Finding the biaxial strain in the (001) plane that gives Fe4Ni (Fmmm) a target net spin moment per atom

We ask at which biaxial strain in the (001) plane the net spin moment per atom of Fe4Ni (Fmmm) reaches 1.85 μB, within 0.01 μB, and answer with PBEsol calculations in FLEUR MaX-R8.1. Runs are available at -2, -1, 0, +1 and +2 % and at no other setting.

Our first run uses 0 % and returns 1.89 μB. The value lies above the target. With only one run, the direction is unclear, so a second run at −1 % follows and gives 1.87 μB.

The last two runs define a straight line that hits the target at about −2.0 %. We calculate at the nearest available setting, −2 %, which gives 1.85 μB. The value is close enough to the target, so the search concludes after three runs.